**Lattice parameter b of Ta3Nb4VN8 (Cm) as a function of share of N replaced by C**

We determine, with PBEsol calculations in the unnamed code, the share of N replaced by C that brings the lattice parameter b of Ta3Nb4VN8 (Cm) to 2.9966 Å within 0.0040 Å. The available settings are limited to 0, 25, 62.5, 75 and 100 %.

At 0 %, the first run yields 2.9113 Å.
The value from the first run, at the end of the range, is too low. The search therefore continues on the one remaining side with 25 %, which yields 2.9345 Å.
Drawing a straight line through the last two results gives about 92 % for the target. We use 100 %, the nearest available setting, and obtain 3.0088 Å.
Since the results at 25 % and 100 % bracket the target, a run at 75 % follows. It gives 2.9881 Å.
The search ends without a match. Settings 75 % and 100 % are neighbours and bracket 2.9966 Å, yet both results fall outside the tolerance. The nearest result is 2.9881 Å, from 75 %, and a straight line between the two gives the target at roughly 85 %.